Among 8 crystals of space group Cm that contain oxygen, one is sought whose Debye temperature lies within 8.0 K of 491.5 K. Each candidate is calculated in turn with PET-OMat-S+D3(BJ) in UPET 0.3.1.

Earlier calculations give the following values of volume per atom for the candidates.

| candidate | volume per atom (Å³) |
|---|---|
| NaLiAlCoO4 | 8.732 |
| Ti2NbVO8 | 12.672 |
| ZrTi2VO8 | 12.723 |
| Ti3VO8 | 12.003 |
| Y2VInO7 | 15.656 |
| Ti2TaVO8 | 12.624 |
| Hf3VO8 | 13.892 |
| Y2VAlO7 | 14.160 |

Among crystals of space group Cm that contain oxygen, earlier calculations indicate that a larger volume per atom usually goes with a lower Debye temperature, and the search is guided accordingly.

The first candidate is Ti2TaVO8, and its Debye temperature comes out at 499.8 K. This is too high, so a crystal with a larger volume per atom is taken next: ZrTi2VO8, with 12.723 Å³. It gives 494.3 K. The result matches the target of 491.5 K, so this crystal is the one looked for, found after two runs.